Looking through films with (101) faces that contain silicon for a given work function

This entry records a search among 11 films with (101) faces that contain silicon for a work function of 3.3 eV, within 0.1 eV. I run PBEsol in the unnamed code for one candidate at a time.

Earlier calculations give the following mean nearest-neighbour distance for the candidates:

```
candidate         crystal structure                     film  mean nearest-neighbour distance (Å)
Ta10Si3Pb2(101)                   –  10 Å, Pb at the surface                                 2.60
NiRuSi4(101)                 P4/mmm                    6.4 Å                                 2.31
Zr2Hf13Si10(101)                  –   8 Å, Zr at the surface                                 2.60
Co5Si3Ge2(101)               P4/mmm                   10.8 Å                                 2.31
Ta10Ni2Si3(101)                   –  10 Å, Ni at the surface                                 2.54
Zr2Ta10Si3(101)                   –  10 Å, Zr at the surface                                 2.59
Hf13Ti2Si10(101)                  –   8 Å, Ti at the surface                                 2.58
AlNiRuSi3(101)                    –  13 Å, Al at the surface                                 2.32
NiRuSi3Ge(101)                    –  13 Å, Ge at the surface                                 2.31
Th3Si2(101)                  P4/mbm                    3.6 Å                                 2.77
Ta2Si(101)                        –  10 Å, Si at the surface                                 2.57
```

For films with (101) faces that contain silicon, earlier results suggest that the work function is mostly smaller when the mean nearest-neighbour distance is larger. I pick the next candidate with this in mind.

1. Starting with Ta2Si(101), I obtain a work function of 4.1 eV.
2. Too high, so I move to a larger mean nearest-neighbour distance and pick Th3Si2(101) (2.77 Å). The result is 3.2 eV.

The result is close enough to 3.3 eV, which makes this the crystal I was after.